### The density of KNbO3 (R3m) as a function of share of K replaced by Rb: locating a target value

This protocol describes a search for the share of K replaced by Rb at which the density of KNbO3 (R3m) equals 5.11 g/cm³ within 0.05 g/cm³. All runs use SevenNet-0+D3(BJ) in SevenNet. Each run must use one of the settings 0, 33.3, 66.7 and 100 %. Other settings are not available.

We begin with 0 %, which yields 4.48 g/cm³. We started at the edge of the range of settings, and the value obtained there falls short of the target. This leaves only one side open. The second step therefore takes 33.3 %, and the calculation returns 4.80 g/cm³. The last two runs, joined by a straight line, point to roughly 66 %. At 66.7 %, the nearest setting available, the result is 5.11 g/cm³. The result is within the tolerance, which completes the search. In total we made three runs.